Reaching a chosen lattice parameter c in HfTiMo2O8 (P2/m) by adjusting the pressure

We determine the pressure at which the lattice parameter c of HfTiMo2O8 (P2/m) reaches 9.2056 Å within 0.0060 Å, using PBEsol calculations in the unnamed plane-wave code. We considered exclusively the values 0, 2.5, 5 and 7.5 GPa.

Starting from 0 GPa, the result is 9.3324 Å. At this stage the result is too high. It is known that pressure usually shortens the lattice parameters. The search therefore moves to 2.5 GPa, which yields 9.2902 Å.

Next comes 7.5 GPa, the setting closest to the linear estimate of about 7.5 GPa. It gives 9.2082 Å. Since this matches the target of 9.2056 Å within the tolerance, no further runs are needed.